## Worked example: the pressure at which GaInN2 (P6_3mc) reaches a given band gap

The task is to find the pressure at which GaInN2 (P6_3mc) has a band gap of 0.500 eV, within 0.009 eV. Each trial is a vdW-DF2 calculation in SIESTA. The crystal structures had been relaxed beforehand with PBEsol. Only the settings 0, 2, 4, 6 and 8 GPa can be computed. Intermediate values are not available.

The first run, at 0 GPa, gives 0.314 eV.
With the first run made at a limit of the range and its value too low, settings on only one side are left for consideration. 4 GPa is selected next. The result is 0.410 eV.
The straight line through the last pair of points crosses the target at about 7.8 GPa, so the next run is at 8 GPa, the nearest setting. It yields 0.500 eV.
This is within the tolerance, so the search stops here.